The aim here is to find the shear strain ε_xy at which the minimum direct gap of CaS (rock salt) reaches 2.94 eV, within 0.01 eV. The calculations use PBEsol in the unnamed code. The settings available for the runs were 0, +0.29, +0.57, +0.86, +1.14, +1.43, +1.71 and +2 %, and no others.

At 0 %, the first calculation gives 3.00 eV. Our first run used the outermost setting there is, and the value it gave is too high. That leaves just one side to explore, so we move on to +1.14 %, which yields 2.91 eV. A linear estimate from the last two runs puts the target near +0.76 %, so we run at +0.86 %, the closest setting available, and get 2.94 eV. Since the result now agrees with the target within the tolerance, no further runs are needed.

To keep track of them, the runs are listed here in the same order in which they were done.

| strain (%) | minimum direct gap (eV) |
|---|---|
| 0 | 3.00 |
| 1.14 | 2.91 |
| 0.86 | 2.94 |